Using MACE at the MACE-MPA-0 level, we searched for the strain along [001] under uniaxial stress giving SiO2 (Pna2_1) a volume per atom of 15.891 Å³, within 0.040 Å³. We can carry out calculations at -3, -1.5, 0, +1.5 and +3 %, and at no other settings.

The run at 0 % comes out at 15.677 Å³.

Because stretching a crystal usually gives it more volume, a result that is too low calls for a move towards +1.5 %. That run gives 15.890 Å³.

Close enough to 15.891 Å³, so the search is complete.